I searched for the pressure at which the calculated band gap of ZrPbSeO2 (P4/mmm) equals 0.737 eV within 0.008 eV. All runs used PBEsol in ABINIT 10.8.3. I could run the calculations only at the following settings: 0, 3, 6 and 12 GPa.

A first run at 6 GPa resulted in 0.819 eV. Too high a value and no indication of direction led to a second run, at 3 GPa, which yielded 0.862 eV. The last two runs, joined by a straight line, point to about 11.7 GPa. I therefore calculated at 12 GPa and obtained 0.740 eV. This falls within the tolerance, and the search was complete.